# Finding the biaxial strain in the (001) plane that gives SiGeSn2O8 (Imm2) the wanted density

The aim is to find the biaxial strain in the (001) plane at which SiGeSn2O8 (Imm2) reaches a density of 6.21 g/cm³, to within 0.02 g/cm³. We use SevenNet-l3i5+D3(BJ) calculations, run in SevenNet. The workflow supports runs at -3.6, -2.4, -1.2 and 0 % and at no other settings.

To begin with, we calculate at 0 % and get 6.11 g/cm³. The value so far is too low. Since stretching a crystal usually lowers its density, the next setting to try is −2.4 %, which gave 6.31 g/cm³.

Drawing a straight line through the last two results puts the target at about −1.2 %. We run at −1.2 %, the closest setting available, and get 6.21 g/cm³. That is within the tolerance, so the search stops here.

All of the runs mentioned above are gathered in the following table, in the order they were made.

```
strain (%)  density (g/cm³)
0                      6.11
−2.4                   6.31
−1.2                   6.21
```